### The pressure needed for a given volume per atom of CuBiSbCl (P3m1)

The question here is at which pressure the volume per atom of CuBiSbCl (P3m1) reaches 29.40 Å³, within 0.09 Å³. Calculations with PBE+D3(BJ) in VASP answer it. Keep in mind that we can only run the calculations at 0, 0.5, 1 and 2 GPa, so the answer has to be one of those settings.

A first run at 0.5 GPa gives 28.89 Å³. The current result is too low, and pressure lowers the volume per atom. Putting those two together, the next setting to try was 0 GPa. It gave 29.41 Å³. This is close enough to the target of 29.40 Å³, and the search ends after two runs.